The task was to find a crystal with a minimum direct gap of 0.490 eV, within 0.100 eV, among 12 crystals that contain sulfur. Calculations used PBEsol in Quantum ESPRESSO, one crystal after another. We already had the mean atomic mass of all candidates. Here it is.

| candidate | structure | mean atomic mass (u) |
|---|---|---|
| ScZn2CuS4 | I-42m | 45.94 |
| MgZn6HgS8 | P3m1 | 54.60 |
| SnS2O6 | Pa-3 | 30.98 |
| La4SeS3O4 | Cm | 66.23 |
| FeS2 | Pa-3 | 39.99 |
| Al4TeSeS2 | Pm | 47.33 |
| KLiS | P4/nmm | 26.03 |
| Mg3HgTe2SeS | P3m1 | 79.97 |
| K4SeS | R-3m | 44.57 |
| KAg2PS4 | I-42m | 51.76 |
| LaCuS2 | P2_1/c | 66.64 |
| ZnBeS2 | P3m1 | 34.63 |

For crystals that contain sulfur, earlier data linked mean atomic mass and minimum direct gap. A higher mean atomic mass mostly came with a smaller minimum direct gap. That guided which candidate we tried.

MgZn6HgS8 was calculated first. The minimum direct gap was 1.067 eV. Above the target. A crystal with a higher mean atomic mass was needed. We took La4SeS3O4 (66.23 u), which gave 1.683 eV. The result for La4SeS3O4 moved away from the target. This went against the rule of thumb. So mean atomic mass was not all that counted. The search went on. With the result too high, Mg3HgTe2SeS is chosen for its higher mean atomic mass of 79.97 u. It yields 0.493 eV. The crystal matched the target. We stopped here.